## Finding the share of Mg replaced by Sn at which MgZn3O4 (P3m1) reaches a given mean nearest-neighbour distance

Consider MgZn3O4 (P3m1). Calculations with MACE-MPA-0 in MACE 0.3.16 are used to find the share of Mg replaced by Sn at which its mean nearest-neighbour distance equals 2.018 Å, to within 0.003 Å. Only the settings 0, 33.3, 66.7 and 100 % are open to calculation, so the search proceeds over this list alone.

At 100 %, the starting point, the result is 2.039 Å. The first run sat at the very edge of the available settings, and its value came out too high. That leaves only one direction in which to move, so the next run uses 66.7 %. The result is 2.026 Å.

A linear estimate from the last two points puts the target at roughly 46 %, so the next run is at 33.3 %, the nearest setting we can use. It yields 2.012 Å. No available setting meets the tolerance. The target of 2.018 Å lies between the results for the neighbouring settings 33.3 % and 66.7 %, but both miss it by too much. Of the two, 33.3 % comes closest, giving 2.012 Å, and a straight-line interpolation between them places the target at about 48 %.